# The strain along [001] under uniaxial stress at which V2Co3Cu3 (C2/m) reaches a target mean nearest-neighbour distance

The aim was to find the strain along [001] under uniaxial stress that brings the mean nearest-neighbour distance of V2Co3Cu3 (C2/m) to 2.4467 Å, within 0.0010 Å. The calculations used PET-OMat-S in UPET. Runs can be performed at -4.5, -3, -1.5 and 0 %, and at no other setting.

The first run, at 0 %, gave 2.4386 Å.

Starting at the limit of the range, the first run gave too low a value. The remaining settings all lie on one side of it. Of these, -1.5 % comes next. Its run gives 2.4473 Å.

This run, at -1.5 %, gave 2.4473 Å and met the target. In total, the search took two runs.